# Formation energy of ZnGa2O4 (spinel) as a function of share of Ga replaced by Sc

The task is to determine the share of Ga replaced by Sc at which the formation energy of ZnGa2O4 (spinel) reaches -2.1616 eV/atom, within 0.0600 eV/atom. This is addressed by calculations with PBE in Quantum ESPRESSO. Calculations are available only at the following settings: 0, 25, 50, 75 and 100 %.

An initial run is made at 25 % and gives -2.0171 eV/atom. Since the result exceeds the target and the direction is not yet known, a further run is made at 50 %, giving -2.2998 eV/atom. No setting is found. The target of -2.1616 eV/atom falls between the results of 25 % and 50 %, which are adjacent settings, and neither is within the tolerance. The result for 50 %, -2.2998 eV/atom, is the closer of the two. Linear interpolation gives about 38 % as the setting that would meet the target.